HfSi3Ge2N8 (C2): the biaxial strain in the (001) plane for a given mean nearest-neighbour distance

This search looks for the biaxial strain in the (001) plane that gives HfSi3Ge2N8 (C2) a mean nearest-neighbour distance of 1.7812 Å ± 0.0009 Å. The runs are made with MACE-MPA-0 in MACE. Results can be obtained at -3, -2, -1 and 0 % only.

A first calculation at -2 % yields 1.7702 Å. So far the value is too low. It is known that stretching a crystal usually moves its atoms apart. This points to -1 % as the next setting. The result is 1.7761 Å. A linear estimate from the last two runs puts the target at about -0.1 %. The closest setting on offer is 0 %. It gives 1.7818 Å. This meets the target of 1.7812 Å. The search took three runs.